Search over the strain along [001] under uniaxial stress for a target maximum zone-centre phonon frequency without LO shift of FeNi (P4/mmm)

The aim was to find the strain along [001] under uniaxial stress at which the maximum zone-centre phonon frequency without LO shift of FeNi (P4/mmm) reached 314.38 cm⁻¹ within 0.90 cm⁻¹. This was determined from PBEsol calculations in GPAW. The grid of settings comprised -1.6, -0.8, 0, +0.8 and +1.6 % only.

A first calculation was made at 0 % and gave 309.71 cm⁻¹. A second run was needed to determine the direction, because the value was too low. At -1.6 % it gave 317.58 cm⁻¹. A straight line through the last two runs reached the target at about -0.95 %. The nearest available setting was -0.8 %, which gave 313.76 cm⁻¹. With this result inside the tolerance, the search ended.